**Looking for a crystal with a chosen Debye temperature among crystals of space group Cmcm**

My aim was to find a crystal among 9 crystals of space group Cmcm with a Debye temperature of 719.3 K, allowing a deviation of 7.0 K. Each candidate was calculated separately with PET-OMat-S in UPET.

The table below lists the mean nearest-neighbour distance of each candidate, taken from earlier calculations.

| candidate | mean nearest-neighbour distance (Å) |
|---|---|
| VCo2SiGe | 2.33 |
| K2NiAs2 | 2.77 |
| Li2NiAs2 | 2.53 |
| ScHf3N | 2.37 |
| Na2NiAs2 | 2.65 |
| Pt3SiGe | 2.50 |
| Ta3GeN | 2.27 |
| Si3Sn | 2.45 |
| ZrTi2N3 | 2.14 |

My choice was guided by a trend in earlier results for crystals of space group Cmcm: those with a larger mean nearest-neighbour distance mostly have a lower Debye temperature.

The first candidate I calculated was ScHf3N, and its Debye temperature came out as 308.6 K. The value was too low. I therefore picked Ta3GeN, with a smaller mean nearest-neighbour distance of 2.27 Å, and got 321.1 K. Because the result was too low, I looked for a smaller mean nearest-neighbour distance and chose ZrTi2N3 at 2.14 Å. I got 715.9 K. So this is the crystal I was searching for, and I stopped at this point.